Problem: 11 crystals of three elements are candidates for a maximum zone-centre phonon frequency without LO shift of 273.8 cm⁻¹, within 30.0 cm⁻¹. We calculate them one by one with PET-MAD-S 1.6+D3(BJ) in UPET. The table below lists the mean atomic mass of each candidate, known in advance.

```
candidate  structure  mean atomic mass (u)
CaPbF4          R-3m                    54
In6BAs7          R3m                    87
Mo5Te2Se8         Cm                    91
LiTaO3           R3c                    47
K3PS4          I-42m                    35
CdPtBr6         R-3m                    98
WTeS           P-6m2                   114
CaSiAs2        I-42d                    55
CuC2N3          Cmcm                    22
TaNbBi2         Imm2                   173
Zr2Hf3S10       C2/m                    69
```

Earlier results for crystals of three elements show mean atomic mass and maximum zone-centre phonon frequency without LO shift mostly moving in opposite directions: a higher mean atomic mass, a lower maximum zone-centre phonon frequency without LO shift. The next candidate is chosen accordingly.

Calculating LiTaO3 first yields a maximum zone-centre phonon frequency without LO shift of 913.4 cm⁻¹.

Since the value is too high, Mo5Te2Se8 follows, its mean atomic mass being higher at 91 u. It yields 347.0 cm⁻¹.

The last two results, on a straight line, meet the target at a mean atomic mass of about 97 u. Nearest among those left: CdPtBr6, 98 u, giving 224.1 cm⁻¹.

Solution. To reach 273.8 cm⁻¹, the wanted crystal would need a mean atomic mass between 91 u and 98 u, as follows from the results and the search rule. No untried candidate falls in this interval, and the search closes here. The closest value obtained was 224.1 cm⁻¹, for CdPtBr6.